The task is to find a crystal with a mean nearest-neighbour distance of 2.704 Å, within 0.020 Å, among 11 crystals of space group Pmmm. Each candidate is calculated separately with PBE in CP2K 2026.2.

For each candidate, the mean atomic mass is known in advance, as listed below.

```
candidate	mean atomic mass (u)
Pd3Pt3Si2	120.08
Al4NiIr2Ru	81.52
CoNi3Si8	38.31
HfTiSi2	70.63
SrCaAsH	50.91
TiTaMo2	105.18
CoPt3Si8	72.40
CoPd3Si8	50.24
CsKPdBr4	85.43
HfTi3Si4	54.30
TiTaNb2	103.66
```

Earlier work on crystals of space group Pmmm shows a common tendency. Those with the higher mean atomic mass mostly also have the larger mean nearest-neighbour distance. The next candidate is chosen with this in mind.

1. The first candidate is SrCaAsH. Its mean nearest-neighbour distance comes out as 2.646 Å.
2. Since the value is too low, the next candidate should have a higher mean atomic mass. For HfTi3Si4 (54.30 u), the result is 2.636 Å.
3. With HfTi3Si4, the search moves away from the target. The mean atomic mass clearly does not account for everything. We proceed nonetheless. Since the value is too low, the next candidate should have a higher mean atomic mass. For HfTiSi2 (70.63 u), the result is 2.695 Å.

The result falls within the tolerance around the target. This crystal is therefore the one looked for, found after three runs.